Finding the pressure that gives Zn2Al2O5 (P6_3/mmc) a chosen mean nearest-neighbour distance

This section looks for the pressure at which the mean nearest-neighbour distance of Zn2Al2O5 (P6_3/mmc) comes to 1.8939 Å (to within 0.0020 Å). The calculations use rigid-ion Morse in LAMMPS 22 Jul 2025. The choice of settings is limited to 0, 4, 8 and 12 GPa, and no further values can be calculated.

Starting at 4 GPa, we obtain 1.8827 Å.

The value so far is too low. Since pressure usually brings the atoms closer together, the next setting to try is 0 GPa, which gives 1.8944 Å. Since this is close enough to 1.8939 Å, the search ends at this point.